We want to know the biaxial strain in the (0001) plane at which Zr6CN3 (R3) has a volume per atom of 14.190 Å³, to within 0.040 Å³. The runs below were done with PBE in Quantum ESPRESSO 7.5. Keep in mind that runs exist for -4.5, -3, -1.5 and 0 % only.

Starting at 0 %, we obtain 14.755 Å³.
At this point the result is too high. It is known that stretching a crystal usually gives it more volume. The search therefore continues with −3 %, and the value becomes 14.172 Å³.
Since this is within the tolerance, the search is complete.
Between the runs, the value should pass exactly 14.190 Å³ at about −2.91 %, judging by interpolation.